Target for VCrNi8 (P4/m): strain normal to the plane of 1.44 %, tolerance 0.30 %. The setting varied is biaxial strain in the (001) plane. Calculations use PBEsol in VASP 6.6.1. The available settings are -2.4, -1.2, +1.2 and +2.4 %, and no others can be run.

First run at +1.2 % gives −1.46 %. As a crystal that is stretched in a plane usually gets thinner across it, a value that is too low calls for a step toward −1.2 %. That run gives 1.45 %. This is within tolerance of the target, so the search ends. For exactly 1.44 %, interpolation gives about −1.19 %.